### AlGa5As3P3 (Pm): the biaxial strain in the (100) plane needed for a wanted minimum direct gap

Question: what biaxial strain in the (100) plane gives AlGa5As3P3 (Pm) a minimum direct gap of 1.033 eV, within 0.005 eV? The runs below use PBEsol as implemented in SIESTA. The crystal structures were relaxed beforehand with PBE. Available settings: -2.25, -1.5, -0.75 and 0 %. Calculations at other settings are not possible.

At -1.5 %, the result is 1.104 eV. Too high so far. I probe -2.25 % to see which way the value moves, and obtain 1.135 eV. The linear estimate from the last two runs is about +0.22 %. I run the closest setting, 0 %, and get 1.033 eV. This meets the target within the tolerance, which ends the search after three runs.